**Crystals of three elements screened for a given effective electron mass**

The question was which of 10 crystals of three elements would give an effective electron mass of 0.52 mₑ, with a tolerance of 0.05 mₑ. Candidates were calculated one after the other with r2SCAN in VASP. The geometries came from an earlier relaxation with PBEsol.

Before the search began, we collected the band gap of each candidate from earlier calculations, as shown in the table.

```json
[
  {"candidate": "Ca4Cl5F3 (P-43m)", "band gap (eV)": 5.8},
  {"candidate": "In3BN4 (P3m1)", "band gap (eV)": 0.4},
  {"candidate": "NaLiS2 (C2/m)", "band gap (eV)": 1.7},
  {"candidate": "TaVO5 (P2_1/m)", "band gap (eV)": 1.8},
  {"candidate": "SrPbO2 (P4/mmm)", "band gap (eV)": 0.5},
  {"candidate": "LaSeO (Cmce)", "band gap (eV)": 0.8},
  {"candidate": "Sc2AsN (P3m1)", "band gap (eV)": 1.3},
  {"candidate": "Al3AsP2 (P3m1)", "band gap (eV)": 1.7},
  {"candidate": "Zn3CdTe4 (P3m1)", "band gap (eV)": 1.5},
  {"candidate": "Zn2Al2O5 (P6_3/mmc)", "band gap (eV)": 2.7}
]
```

Among crystals of three elements, earlier results indicated that the effective electron mass was mostly larger where the band gap was larger. The search was guided by this. The search began with In3BN4. Its effective electron mass was calculated as 0.08 mₑ. The result was below the target, and we moved to a larger band gap with LaSeO (0.8 eV), which gave 0.49 mₑ. That result matched 0.52 mₑ within the tolerance, so the search stopped after two runs.